The biaxial strain in the (001) plane is to be found at which Ni2PtRuGe4 (Pm) has a density of 9.80 g/cm³, within 0.01 g/cm³. Calculations are done with MACE-MPA-0 in MACE. No settings other than -1.2, 0, +1.2 and +2.4 % are available for runs.

The search begins at 0 %, which gives 9.72 g/cm³. The value so far is too low. Since stretching a crystal usually lowers its density, -1.2 % was run next. It gave 9.80 g/cm³. This result lies within the tolerance, so no further runs are needed. Total: two runs.